Which of 11 crystals that contain iodine has an effective hole mass of 1.137 mₑ, within 0.020 mₑ? To find out, I calculated the effective hole mass for one candidate at a time. I used PBEsol in VASP 6.6.1. The table below lists the band gap of each candidate. These values come from earlier calculations.

<table>
<tr><th>candidate</th><th>structure</th><th>band gap (eV)</th></tr>
<tr><td>Cs4SnPb3I12</td><td>Im-3m</td><td>0.88</td></tr>
<tr><td>Cs2SI3Br3</td><td>R3m</td><td>0.79</td></tr>
<tr><td>Cs3RbI4</td><td>Im-3m</td><td>3.50</td></tr>
<tr><td>RbZnH2I3O</td><td>Cc</td><td>2.81</td></tr>
<tr><td>Cs3I2Br</td><td>I4/mmm</td><td>3.86</td></tr>
<tr><td>Cs2NaI3</td><td>P-3m1</td><td>3.57</td></tr>
<tr><td>Rb3LiI4</td><td>Pm-3m</td><td>3.22</td></tr>
<tr><td>SnPI</td><td>Cm</td><td>0.41</td></tr>
<tr><td>Mg4AsI5</td><td>P-62m</td><td>1.06</td></tr>
<tr><td>KIF2</td><td>R-3m</td><td>2.58</td></tr>
<tr><td>CsRbSI3Br3</td><td>R3m</td><td>0.71</td></tr>
</table>

Among crystals that contain iodine, a larger band gap mostly goes with a larger effective hole mass. This is known from earlier results. It helps us choose the next candidate.

First, Cs3RbI4 is calculated. The result is 1.017 mₑ.

This is too low. The next choice is Cs3I2Br, which has a larger band gap of 3.86 eV. Its result is 1.129 mₑ.

The result lies within the tolerance. This crystal is the answer, found after two runs.